The task is to find which of 17 crystals that contain gold reaches an elastic constant C44 of 42.8 GPa ±2.0 GPa. Candidates are run one by one with PET-OMat-S in UPET 0.3.1.

Earlier calculations give the volume per atom of each candidate:

| candidate | structure | volume per atom (Å³) |
|---|---|---|
| Ag5Au4 | I4/mmm | 17.824 |
| InAu2SnSb | P3m1 | 25.223 |
| Ni2AgAuPd2Sn2 | P3m1 | 18.808 |
| Ag2Au3Bi | R32 | 19.929 |
| CuAu2Sn | P3m1 | 19.074 |
| Au3Pd | Cu3Au type | 17.205 |
| Ni2AuPd | I-4m2 | 13.783 |
| AlFeAu2O4 | R-3m | 11.657 |
| K2InAuI6 | P4/mmm | 42.057 |
| In4CuAu | I422 | 21.818 |
| NiAgAu4Sn6 | P3m1 | 22.679 |
| ScAuC | P6_3mc | 15.324 |
| MnBe3Au3Hg | R3 | 14.641 |
| ZnNiAuPt | F-43m | 14.444 |
| Mg2AuGe | F-43m | 18.944 |
| Zn2AuPdGe2 | R3m | 18.703 |
| Cu2Au2SnSb | I4mm | 18.904 |

The choice uses a trend from earlier results for crystals that contain gold: where the volume per atom is larger, the elastic constant C44 is mostly lower. Au3Pd goes first and gives an elastic constant C44 of 34.5 GPa. Too low. A smaller volume per atom should help, so the next candidate is MnBe3Au3Hg, with a volume per atom of 14.641 Å³. It gives 20.4 GPa. MnBe3Au3Hg breaks the rule of thumb and moves away from the target. The volume per atom isn't everything. As the value fell short of the target, AlFeAu2O4, whose volume per atom is smaller at 11.657 Å³, was calculated next and gave 41.5 GPa. That is the one, so no further candidates need to be checked.